The pressure at which K3MoF6 (Fm-3m) attains a lattice parameter a of 8.67 Å, within 0.03 Å, is sought through calculations with PBEsol in Quantum ESPRESSO 7.5. Results are available solely for 0, 5, 10 and 15 GPa.

Initially, at 0 GPa, the value is 8.97 Å. The result is too high, and because pressure usually shortens the lattice parameters, the correction points toward 10 GPa. The run there gives 8.49 Å. By a straight line through the two latest runs, the target lies at about 6.3 GPa, so 5 GPa is next, giving 8.68 Å. This meets the target within the tolerance and concludes the search.